Among 11 crystals of two elements, I looked for a transverse speed of sound of 1.995 km/s to within 0.080 km/s, calculating one candidate at a time with r2SCAN+D4 in the unnamed code. The table gives the mean atomic mass of each candidate, which I knew beforehand:

| candidate | structure | mean atomic mass (u) |
|---|---|---|
| ZnF2 | Pbcn | 34 |
| Bi5Sb3 | R3m | 176 |
| GaAs | zinc blende | 72 |
| BAs | zinc blende | 43 |
| CuBr | zinc blende | 72 |
| HgF2 | fluorite | 80 |
| InAs | zinc blende | 95 |
| BaS2 | C2/c | 67 |
| MgS2 | R-3m | 29 |
| AgBr | zinc blende | 94 |
| AlAs | zinc blende | 51 |

Earlier results for crystals of two elements show that those with a higher mean atomic mass mostly have a lower transverse speed of sound, and I used this to guide my choice. The first candidate is ZnF2, and its transverse speed of sound comes out as 2.649 km/s. The value is too high, so the next candidate has a higher mean atomic mass: BaS2, at 67 u, giving 1.947 km/s. That meets the target of 1.995 km/s, so this crystal is the one.